Pressure required for a given mean nearest-neighbour distance of TiO2 (P4_2/mnm)

At what pressure does the mean nearest-neighbour distance of TiO2 (P4_2/mnm) equal 1.947 Å to within 0.001 Å? This is determined by PBE calculations in VASP. Runs can be performed at 0, 2.5, 5 and 7.5 GPa, and at no other setting.

The search begins at 0 GPa, where the value obtained is 1.960 Å. The setting 5 GPa is chosen next, since the value so far is too high and pressure usually brings the atoms closer together. The calculation at 5 GPa gives 1.952 Å. A straight line through the last two runs reaches the target at about 8.1 GPa. The nearest available setting is 7.5 GPa, which gives 1.947 Å. With this result the target of 1.947 Å is reached within the tolerance, and the search stops.